This search looks for the biaxial strain in the (0001) plane that gives MgAl2C2 (P-3m1) a mean nearest-neighbour distance of 2.09 Å ± 0.01 Å. The runs are made with PBE in ABINIT 10.8.3. Runs are possible only at -1.2, 0, +1.2 and +2.4 %.

The first run, at 0 %, gives 2.11 Å.

So far the value is too high. It is known that stretching a crystal usually moves its atoms apart. This points to -1.2 % as the next setting. The result is 2.09 Å.

This is within the tolerance. The search ends.